Which of 9 crystals of space group P-3m1 has a mean nearest-neighbour distance of 2.60 Å, within 0.02 Å? The mean nearest-neighbour distance is calculated for one candidate at a time, with PBE in CP2K 2026.2. For each candidate, the known mean atomic mass is shown in the table.

```json
[
  {"candidate": "ZrMoCN", "mean atomic mass (u)": 53.30},
  {"candidate": "TiSnO4", "mean atomic mass (u)": 38.43},
  {"candidate": "TiAl2Pd3", "mean atomic mass (u)": 70.18},
  {"candidate": "Ti2InS3", "mean atomic mass (u)": 51.12},
  {"candidate": "Hf2TaC2N", "mean atomic mass (u)": 95.99},
  {"candidate": "TiAl2Pt3", "mean atomic mass (u)": 114.51},
  {"candidate": "Ni2Ge3", "mean atomic mass (u)": 67.06},
  {"candidate": "K2Pb7", "mean atomic mass (u)": 169.84},
  {"candidate": "TiAl2Ni3", "mean atomic mass (u)": 46.32}
]
```

Among crystals of space group P-3m1, a higher mean atomic mass mostly goes with a larger mean nearest-neighbour distance. This follows from earlier results and guides the search. First, TiAl2Ni3 is calculated. The result is 2.53 Å. This is too low, so the next candidate has a higher mean atomic mass: ZrMoCN, with 53.30 u. It gives 2.24 Å. Against the rule of thumb, ZrMoCN gives a value further from the target. The mean atomic mass does not tell the whole story. We continue. Since the value is too low, we move to a higher mean atomic mass. The candidate is Hf2TaC2N (95.99 u), which gives 2.25 Å. The value falls short of the target. TiAl2Pt3, whose mean atomic mass is higher at 114.51 u, is calculated next. It gives 2.61 Å. This is the crystal we were looking for. No more candidates are needed.